Which of the crystals that contain aluminium has the wanted transverse speed of sound

Problem: which of the 12 crystals that contain aluminium has a transverse speed of sound of 4.524 km/s, to within 0.100 km/s? The transverse speed of sound is calculated with vdW-DF-C09 in SIESTA 5.4.2, one candidate at a time.

The table gives the known mean atomic mass of each candidate.

| candidate | structure | mean atomic mass (u) |
|---|---|---|
| AlGaSe5 | I-4 | 70 |
| Ba3Al2Pb2 | Immm | 126 |
| GaAlAs2 | R3m | 62 |
| Ba3Al2In2 | Immm | 99 |
| GaAlSb2 | R3m | 85 |
| Al2PN | R3m | 25 |
| Al2Ru | I4/mmm | 52 |
| InAlN2 | P-4m2 | 42 |
| ScAlIn2O6 | R3 | 40 |
| AlPSe4 | I-4 | 62 |
| ScAlBi2O6 | R3 | 59 |
| AlP | wurtzite | 29 |

Among crystals that contain aluminium, a higher mean atomic mass has mostly gone with a lower transverse speed of sound in earlier results, and we use this to choose.

The calculation for AlP, taken first, gives 4.305 km/s.

The value is too low. Moving to a lower mean atomic mass, Al2PN (25 u) gives 4.527 km/s.

The target of 4.524 km/s is met by Al2PN (4.527 km/s), after two runs.